# Tuning the volume per atom of CuAuSn2 (P3m1) by strain along [0001] under uniaxial stress

At what strain along [0001] under uniaxial stress does the volume per atom of CuAuSn2 (P3m1) reach 20.01 Å³, within 0.02 Å³? To be settled by LDA calculations in VASP. Only -2, -1, 0, +1 and +2 % can be run, and nothing else is available.

First run at +1 %: 19.94 Å³. The result is too low, and stretching a crystal usually gives it more volume. Moved to +2 % accordingly, which gives 20.02 Å³. Inside the tolerance, so search finished. Total: two runs. An interpolation between the runs puts the exact value of 20.01 Å³ at about +1.88 %.